We want to find the biaxial strain in the (001) plane at which Li5CuSO2 (P4/mmm) has a minimum direct gap of 3.689 eV, give or take 0.010 eV. To do so, we run calculations with HSE06 in VASP. These calculations start from structures that had already been relaxed, using PBE rather than the method applied here. The calculations can only be carried out at a fixed set of settings, namely -1.2, 0, +1.2 and +2.4 %.

The search opens at 0 %, with a result of 3.822 eV. Since the result lies above the target and one run says nothing about the trend, a second run follows at +1.2 %. The result is 3.749 eV. A linear estimate from the last two runs puts the target near +2.2 %. The nearest setting we can use is +2.4 %, and it yields 3.685 eV. The value now falls within the accepted range around the target, so the search is complete after three runs.